The biaxial strain in the (110) plane is to be found at which PbTiO3 (P4mm) has a band gap of 2.473 eV, within 0.009 eV. Calculations are done with mBJ in VASP. The crystal structures had been relaxed with a different method, PBE, before these calculations. Calculations are possible at -2, -1, 0, +1 and +2 % and at no other setting.

At 0 %, the first result is 2.581 eV. Too high. Since one run does not show which way to go, +2 % is tried next and gives 2.652 eV. A straight line through the two latest results meets the target at about −3.0 %. The setting −2 % is taken as nearest and gives 2.474 eV. With this, the target of 2.473 eV is matched within the tolerance. The search ends here.